Finding a crystal with a chosen ionisation energy among films with (001) faces that contain oxygen

We want a crystal with an ionisation energy of 5.496 eV, give or take 0.100 eV, from a set of 11 films with (001) faces that contain oxygen. Each candidate gets its own r2SCAN calculation in VASP. We have the mean nearest-neighbour distance for all candidates from earlier calculations. They are listed here.

| candidate | crystal structure | film | mean nearest-neighbour distance (Å) |
|---|---|---|---|
| ZrO2(001) | P2_1/c | 10.3 Å | 2.02 |
| SrWO4(001) | I4_1/a | 8.9 Å | 1.92 |
| Al2Ge2O7(001) | C2/c | 13.7 Å | 1.74 |
| SiGeO4(001) | C2 | 12.7 Å | 1.64 |
| BaCeO3(001) | Pnma | 9.3 Å | 2.27 |
| MgO(001) | rock salt | 10.5 Å | 2.09 |
| Ta2O5(001) | C2/c | 8.1 Å | 1.84 |
| SiO2(001) | rutile | 6.7 Å | 1.70 |
| BaWO4(001) | I4_1/a | 6.3 Å | 1.94 |
| BiPO4(001) | Cmcm | 10.8 Å | 1.67 |
| MgZnO2(001) | – | 8 Å, Zn at the surface | 2.10 |

We can use a trend seen before in films with (001) faces that contain oxygen: a larger mean nearest-neighbour distance mostly comes with a lower ionisation energy. It points to the next candidate.

The first candidate is ZrO2(001). Its ionisation energy comes out at 7.325 eV. The last result sits above the target. Next comes MgZnO2(001), with its larger mean nearest-neighbour distance of 2.10 Å, and it gives 5.002 eV. By a linear estimate, the target needs a mean nearest-neighbour distance of about 2.08 Å. Among the remaining crystals, MgO(001) is closest at 2.09 Å. Its result is 5.449 eV. This crystal meets the target, and we stop.